**Finding the biaxial strain in the (100) plane at which SiGe2SnO8 (Imm2) reaches a target minimum direct gap**

Calculations with PBEsol in Quantum ESPRESSO are used to find the biaxial strain in the (100) plane at which the minimum direct gap of SiGe2SnO8 (Imm2) equals 1.456 eV to within 0.040 eV. Within this work, runs are possible at -1.5, 0, +1.5 and +3 % and at no other settings.

At +3 %, the first run yields 1.156 eV. Because the opening run already used the outermost setting and came out too low, the search could move in one direction only. The next run used 0 %, with the result 1.714 eV.

Drawing a straight line through the last two results puts the target at about +1.4 %, so the next run is at +1.5 %, the nearest setting available. It gives 1.436 eV. This is within the tolerance, so the search ends here.